Which of the crystals that contain boron meets a target band gap

To find a band gap of 1.18 eV, within 0.10 eV, among 11 crystals that contain boron, we evaluate the candidates one at a time with PBE0@PBE in GPAW. A prior relaxation with PBE+D3(BJ) supplies the crystal structures for these calculations. The table below lists the mean atomic mass of each candidate, which is already known.

| candidate | mean atomic mass (u) |
|---|---|
| AlBAsN (P-6m2) | 31.7 |
| AlB3PN3 (Cm) | 16.6 |
| AlB7N8 (Cmm2) | 13.4 |
| Al2BAsN4 (Cm) | 24.5 |
| MgB2Br8 (P-3m1) | 62.3 |
| AlB3As4 (Imm2) | 44.9 |
| InB3P2N2 (Imm2) | 29.7 |
| AlGaB2N4 (P-6m2) | 21.8 |
| AlBPN (P-6m2) | 20.7 |
| GaB5P2N4 (Amm2) | 20.1 |
| AlB2N3 (P6_3/mmc) | 15.1 |

Earlier results indicate that, within crystals that contain boron, the band gap is mostly smaller where the mean atomic mass is higher. This trend guides the selection. The search starts with Al2BAsN4, whose band gap comes out at 2.28 eV. To bring the result down, the next candidate is AlBAsN, whose mean atomic mass of 31.7 u is higher. It gives 1.56 eV. Too high, so we pick a crystal with a higher mean atomic mass. The choice is AlB3As4, at 44.9 u, which gives 1.13 eV. This crystal fits the target of 1.18 eV, and the search concludes after three runs in total.